# Screening crystals that contain cadmium by minimum direct gap

I look among 8 crystals that contain cadmium for one with a minimum direct gap of 1.041 eV within 0.040 eV, calculating each candidate in turn with PBEsol+D3(BJ) in SIESTA. The volume per atom of each candidate is known from earlier calculations and is listed below.

```json
[
  {"candidate": "SrCd2P2", "structure": "P-3m1", "volume per atom (Å³)": 22.38},
  {"candidate": "NaCdCO3F", "structure": "P-6m2", "volume per atom (Å³)": 12.86},
  {"candidate": "HgCdTe2", "structure": "P3m1", "volume per atom (Å³)": 33.50},
  {"candidate": "ZnCdAsI", "structure": "P3m1", "volume per atom (Å³)": 27.73},
  {"candidate": "CdS", "structure": "wurtzite", "volume per atom (Å³)": 24.24},
  {"candidate": "Zn3Cd3Te5S", "structure": "P3m1", "volume per atom (Å³)": 28.92},
  {"candidate": "Cd8SeS7", "structure": "P3m1", "volume per atom (Å³)": 24.79},
  {"candidate": "MgCd4Se5", "structure": "I-4m2", "volume per atom (Å³)": 27.50}
]
```

In earlier results for crystals that contain cadmium, the minimum direct gap mostly falls as the volume per atom rises, so a larger volume per atom points to a smaller minimum direct gap. I picked candidates on that basis. For ZnCdAsI, the first candidate, I get 0.407 eV. Too low, so next comes SrCd2P2 with a smaller volume per atom of 22.38 Å³, giving 1.016 eV. This is the crystal I was looking for.